To locate the thickness of a film with (100) faces at which GeO2 (rutile) attains a minimum direct gap of 4.28 eV within 0.04 eV, we performed HSE06 calculations in VASP at several settings. The structures used here were not relaxed in the present calculations but had previously been relaxed with PBE. Within the present set of calculations, the setting can take only the values 4.5, 6.7, 9 and 11.2 Å, and values in between are not accessible.

We begin at 6.7 Å, where the calculation yields 3.93 eV. This value is too low, and since a single run does not show which way to go, a second run is made at 9 Å. It gives 3.70 eV. Because the change took the value further from the target, the search turns to 4.5 Å, on the other side, which yields 4.30 eV. This lies within the tolerance around the target of 4.28 eV, so the search ends here after three runs.